The task is to find the strain along [1-100] under uniaxial stress at which MoN (P6_3/mmc) has a volume per atom of 9.893 Å³. A deviation of 0.006 Å³ is allowed. Each run is a calculation with HSE06, done in the unnamed plane-wave code. Calculations are available only at 0, +0.8, +1.6 and +2.4 %.

First, a run at 0 %. This gives 9.768 Å³. The value so far is too low. We know that stretching a crystal usually gives it more volume. So the next setting is +0.8 %, on the side this points to. It gives 9.811 Å³. Draw a straight line through the last two results. It meets the target near +2.33 %. We run at +2.4 %, the closest setting. The result is 9.897 Å³. This is within the tolerance, so the search ends.